For BaLiP (P-62m), the biaxial strain in the (0001) plane is sought at which the volume per atom comes to 25.24 Å³ (within 0.05 Å³). Calculations with PBEsol in GPAW were used for this. It should be kept in mind that calculations are possible at 0, +0.8, +1.6 and +2.4 % and at no other settings.

A first calculation was made at 0 %, giving 25.14 Å³. The value so far is too low. Since stretching a crystal usually gives it more volume, the next run uses +1.6 %, which gives 25.64 Å³. Since the target falls between the values obtained at 0 % and +1.6 %, a run at +0.8 % was made, giving 25.39 Å³. The closest result is 25.14 Å³, obtained with 0 %, and it is still outside the tolerance. The target of 25.24 Å³ lies between the results for 0 % and +0.8 %, which are neighbouring settings, so no further setting can be tried. Linear interpolation gives about +0.32 % as the point where the target would be reached.

Each of the runs discussed above is collected in the table that follows, ordered as they were run.

\begin{tabular}{lr}
\hline
strain (\%) & volume per atom (Å³) \\
\hline
0 & 25.14 \\
1.6 & 25.64 \\
0.8 & 25.39 \\
\hline
\end{tabular}